The question is at which share of Nb replaced by Ta the band gap of NbN (I4_1md) reaches 0.642 eV, within 0.010 eV. I answered it with G0W0@PBE calculations in VASP. Before these calculations, the structures were relaxed with r2SCAN. At the moment the only settings I can compute are 0, 25, 50, 75 and 100 %.

The first run, at 75 %, gives 0.694 eV. That is too high. One run doesn't show which way to go, so I made a second one at 25 %. It gives 0.609 eV. The linear estimate from the last two runs is about 44 %. I used 50 %, the closest setting, and got 0.663 eV. No setting meets the tolerance. 25 % and 50 % are neighbours, and the target of 0.642 eV falls between their results. Both miss it by too much. The nearest is 50 % at 0.663 eV. Interpolating linearly, the target would be reached near 40 %.